Search among films that contain bromine for a given band gap

Among 11 films that contain bromine, one is sought whose band gap lies within 0.2 eV of 3.3 eV. The band gap is obtained candidate by candidate from PBE calculations in GPAW.

The following table gives, for each candidate, the mean nearest-neighbour distance as found in earlier calculations.

```
candidate	crystal structure	film	mean nearest-neighbour distance (Å)
Ge2Sn2Br(0001)	–	14 Å, H-capped, Br at the surface	2.5476
GeSnBr(0001)	–	7 Å, H-capped, Br at the surface	2.5025
K2IBr(110)	P4/mmm	5.9 Å	3.4343
K6BrCl5(110)	P2/m	11.8 Å	3.0202
CsTlBrCl(110)	P4mm	6.9 Å	3.0965
Ti2PBr(11-20)	P-6m2	8.4 Å	2.4790
CdBiS2Br(100)	C2/m	6.6 Å	2.5911
Cs2CaZnBr6(110)	Fm-3m	15.7 Å	2.8392
NaBr(110)	rock salt	10.6 Å	2.9319
K2BrCl(11-20)	R-3m	9.2 Å	3.1217
Li2BrCl(110)	P4/mmm	10.7 Å	2.5482
```

Among films that contain bromine, a larger mean nearest-neighbour distance has mostly gone with a larger band gap in earlier results, and the choice is guided by this.

GeSnBr(0001) is taken first. Its band gap is 0.0 eV. The result falls short of the target. The next candidate is therefore CsTlBrCl(110), whose mean nearest-neighbour distance is larger at 3.0965 Å, and it yields 3.6 eV. The straight line through the two most recent results meets the target at a mean nearest-neighbour distance of about 3.0470 Å. Nearest of the rest is K6BrCl5(110), at 3.0202 Å, with a result of 3.3 eV. With 3.3 eV, K6BrCl5(110) satisfies the target of 3.3 eV, after three runs.